# Target net spin moment per atom: a search across crystals of space group Cmmm that contain nickel

The aim of this search is a net spin moment per atom of 1.175 μB within 0.020 μB among 8 crystals of space group Cmmm that contain nickel. The net spin moment per atom of each candidate was calculated individually with revTPSS in VASP. The structures used here are those obtained from an earlier relaxation with PBEsol. From earlier calculations, I have the following values of density of states near the Fermi level for the candidates.

<table>
<tr><th>candidate</th><th>DOS within 0.2 eV of the Fermi level (states/eV per atom)</th></tr>
<tr><td>Co2NiRu</td><td>1.3</td></tr>
<tr><td>InCo2Ni</td><td>1.3</td></tr>
<tr><td>Co2NiCu</td><td>1.0</td></tr>
<tr><td>FeNi3</td><td>1.0</td></tr>
<tr><td>Co2NiPd</td><td>0.9</td></tr>
<tr><td>Ni3Pt</td><td>1.3</td></tr>
<tr><td>Ni3Pd</td><td>1.4</td></tr>
<tr><td>Co2NiPt</td><td>0.9</td></tr>
</table>

In earlier results for crystals of space group Cmmm that contain nickel, the ones whose density of states near the Fermi level is higher mostly have a net spin moment per atom that is smaller. This trend, which I apply only within crystals of space group Cmmm that contain nickel, guided the choice.

The net spin moment per atom of Ni3Pd, the first candidate, is 0.589 μB. To raise the result, I turned to Co2NiPd, which has a lower density of states near the Fermi level of 0.9 states/eV per atom. Its result is 1.158 μB. This crystal is therefore the one I was looking for.